Looking through crystals of space group P3m1 for a given band gap

I used HSE06@PBE in GPAW 26.7.0 to find which of 10 crystals of space group P3m1 reaches a band gap of 1.85 eV. The tolerance was 0.06 eV, and each run covered one candidate. I took structures that had already been relaxed with r2SCAN. This table lists the known mean atomic mass of every candidate.

```
candidate   mean atomic mass (u)
SrAlSiH                     35.9
MgCd2Se3                    81.0
Al7BN8                      19.5
Zn3Cd2HgS6                  67.8
Mg7CdO8                     25.7
Si5SnC6                     27.6
Mg2TeS                      52.1
MgCdHgSe3                   95.7
MgGeN2                      31.2
ZnPbS2                      84.2
```

Among crystals of space group P3m1, a higher mean atomic mass mostly goes with a smaller band gap. That is what earlier results show. It guided my choice here.

1. I started with MgCdHgSe3, which gives 1.05 eV.
2. This falls short. MgCd2Se3 has a lower mean atomic mass, 81.0 u, so I tried it next. It gives 1.83 eV.

So this is the crystal that meets 1.85 eV.